## W2MoO9 (Cmmm): finding the biaxial strain in the (001) plane that gives the wanted density

To find the biaxial strain in the (001) plane at which the density of W2MoO9 (Cmmm) comes to 5.68 g/cm³, give or take 0.02 g/cm³, I did a series of PET-MAD-S 1.6 runs in UPET. Runs are possible at -2.25, -1.5, -0.75 and 0 % and at no other settings.

The first run, at 0 %, gives 5.64 g/cm³. The result so far is too low. Since stretching a crystal usually lowers its density, I moved to −1.5 %, which gives 5.81 g/cm³.

The runs at −1.5 % and 0 % bracket the target. At −0.75 %, which lies between them, the result is 5.73 g/cm³. No available setting hits the target. The results for −0.75 % and 0 % bracket 5.68 g/cm³, yet both miss the tolerance. I note 0 % as the closest, at 5.64 g/cm³, and a linear interpolation puts the target at roughly −0.33 %.